Memo: which of the crystals of space group Pmc2_1 meets the wanted density

This memo covers a search through 8 crystals of space group Pmc2_1 for a density of 6.96 g/cm³, with a tolerance of 0.30 g/cm³. I run optB88-vdW calculations in CP2K on one candidate at a time. The mean atomic mass of each candidate is known in advance, as listed here.

```
candidate  mean atomic mass (u)
PdPtGe2                     112
PdPtSi2                      89
AuBS2                        68
AgBS2                        46
TiMoSi2                      50
Ge2SeS                       64
PdIrGe2                     111
PdRuGe2                      88
```

Among crystals of space group Pmc2_1, a higher mean atomic mass has mostly gone with a higher density in earlier results, so I chose the next candidate on that basis. Starting with PdPtSi2, I obtain a density of 9.57 g/cm³. The value lies above the target, which points to a lower mean atomic mass. The next candidate is Ge2SeS, with 64 u, and it yields 4.44 g/cm³. That is too low, so the next candidate should have a higher mean atomic mass. I chose PdRuGe2, whose mean atomic mass is 88 u. It gives 9.03 g/cm³. Since the result is above the target, I picked a crystal with a lower mean atomic mass: AuBS2, at 68 u. It gives 5.57 g/cm³. After four runs, I have no candidate to propose. The results and the rule I followed point to a mean atomic mass between 68 u and 88 u for the wanted crystal, yet every untried candidate lies outside that range. Of the crystals computed, AuBS2 came closest, with 5.57 g/cm³.